## Finding the biaxial strain in the (100) plane that gives Zr2Ti2CoPt (C2/m) a chosen density

For Zr2Ti2CoPt (C2/m), I searched for the biaxial strain in the (100) plane that gives a density of 8.59 g/cm³ within 0.02 g/cm³, using calculations with PET-OMat-S in UPET 0.3.1. I could only run the calculations at -2, -1, 0, +1 and +2 %.

At -2 %, where I began, the value came out as 8.76 g/cm³. The value so far was too high. Since stretching a crystal usually lowers its density, I moved to 0 %, which gave 8.58 g/cm³.

Since this lies within the tolerance, I took it as the final result and stopped. If I interpolate between the runs, exactly 8.59 g/cm³ would be reached at about -0.11 %.